Which biaxial strain in the (001) plane brings the in-plane stress of ZrTaCo4Si4 (Cmmm) to -4.6 GPa, within 0.8 GPa, was established by successive HSE06 calculations with the unnamed code. Calculations are available only at -1.6, -0.8, +0.8 and +1.6 %, so the search is confined to these settings.

The first calculation, at -1.6 %, gives -8.5 GPa.

It is known that more stretching needs more tensile stress. As the result so far was too low, the search continued with +0.8 %, yielding 3.9 GPa.

According to a linear estimate from the last two runs, the target lies near -0.85 %. At -0.8 %, the nearest setting available, the calculation yields -4.1 GPa.

This is close enough to the target of -4.6 GPa, and the search ended after three runs.